Which of the crystals of space group C2/m that contain selenium has the wanted effective electron mass

We look for a crystal among 9 crystals of space group C2/m that contain selenium with an effective electron mass of 1.19 mₑ. A deviation of up to 0.04 mₑ is accepted. Each candidate is calculated separately with GPAW 26.7.0 at the PBEsol level.

We already have band gaps for all candidates from earlier calculations. They are listed below.

```
candidate	band gap (eV)
Pb7Bi4Se13	0.4
Rb2CaHfSe4	0.9
Cs2GeSe3	1.6
Cs2SiSe3	2.1
Rb2GeSe3	1.4
Sr2MgB2Se6	1.0
Cs2SnSe3	1.7
Sb3Se4Br	0.7
BiSbTe2Se2	0.3
```

Among crystals of space group C2/m that contain selenium, a larger band gap mostly goes with a larger effective electron mass. This comes from earlier results. It helps us pick the next candidate. First up is BiSbTe2Se2, with an effective electron mass of 0.20 mₑ. The value falls short. Cs2SnSe3 has a larger band gap, namely 1.7 eV. We calculate it and get 0.35 mₑ. The result is below the target. The next candidate should have a larger band gap. We take Cs2SiSe3, whose band gap is 2.1 eV, and get 1.20 mₑ. This crystal matches the target within the tolerance. The search is done.